The surface energy is to be calculated, candidate by candidate, for 9 films with (11-20) faces until one matches 1.1 J/m² within 0.1 J/m². All runs use PET-OMAD-S+D3(BJ) in UPET. Previous calculations provide the following values of mean nearest-neighbour distance for the candidates:

| candidate | crystal structure | film | mean nearest-neighbour distance (Å) |
|---|---|---|---|
| GaInSbAs(11-20) | P3m1 | 8.6 Å | 2.5238 |
| K4ZnAs2(11-20) | R-3m | 5.7 Å | 2.7529 |
| AlGaInN3(11-20) | P3m1 | 6.5 Å | 1.8897 |
| AlP(11-20) | wurtzite | 3.9 Å | 2.3028 |
| AlBN2(11-20) | P3m1 | 8.6 Å | 1.5896 |
| CdPbTeSe(11-20) | P3m1 | 11.6 Å | 2.7111 |
| YScAlN3(11-20) | P3m1 | 6.4 Å | 2.0100 |
| ZnCdSeS(11-20) | R3m | 8.1 Å | 2.3503 |
| AlGaPN(11-20) | P3m1 | 5.2 Å | 1.9780 |

Earlier results for films with (11-20) faces show that a larger mean nearest-neighbour distance mostly goes with a lower surface energy, which guides the choice of candidates.

Starting with K4ZnAs2(11-20), we obtain a surface energy of 0.4 J/m². This is too low, so a crystal with a smaller mean nearest-neighbour distance follows: ZnCdSeS(11-20), with 2.3503 Å. It gives 0.6 J/m². The result falls short of the target. We turn to YScAlN3(11-20), whose mean nearest-neighbour distance is smaller at 2.0100 Å, and obtain 2.7 J/m². A linear estimate from the last two results places the target near a mean nearest-neighbour distance of 2.2693 Å. The closest remaining candidate, AlP(11-20) at 2.3028 Å, yields 1.1 J/m². No further candidates need to be examined, since this crystal meets the tolerance.